The target was an electron affinity of 0.978 eV, within 0.100 eV. The candidates were 11 films with (001) faces. I calculated one at a time, with HSE06@PBE in GPAW 26.7.0. Before these runs, the structures were relaxed with a different method, PBEsol.

The table lists the band gap of every candidate. These values come from earlier calculations.

| candidate | crystal structure | film | band gap (eV) |
|---|---|---|---|
| Si5Se2O8(001) | – | 9 Å, Se at the surface | 3.53 |
| SiO2(001) | rutile | 8.0 Å | 4.56 |
| BiSeCl(001) | Pnma | 7.5 Å | 2.55 |
| SrCaSi(001) | Pnma | 18.0 Å | 0.64 |
| CaMgO4(001) | P2_1/c | 10.3 Å | 4.93 |
| CsCl(001) | rock salt | 3.5 Å | 5.61 |
| Zr3Si3Se4O8(001) | – | 8 Å, Se at the surface | 1.24 |
| Ba2ZrO4(001) | I4/mmm | 20.2 Å | 4.18 |
| RbLiF2(001) | C2/c | 11.6 Å | 7.08 |
| TaAgS3(001) | Pnma | 12.3 Å | 1.43 |
| LiInO2(001) | I4_1/amd | 9.3 Å | 2.31 |

The choice follows a trend seen for films with (001) faces: where the band gap is larger, the electron affinity is mostly smaller. I started with SiO2(001), which gave 3.641 eV. The result was above the target. So I went to a larger band gap and chose RbLiF2(001) (7.08 eV). That gave 0.743 eV. The result was below the target. So I went to a smaller band gap and chose CsCl(001) (5.61 eV). That gave 1.046 eV. This one fits, so I stopped here.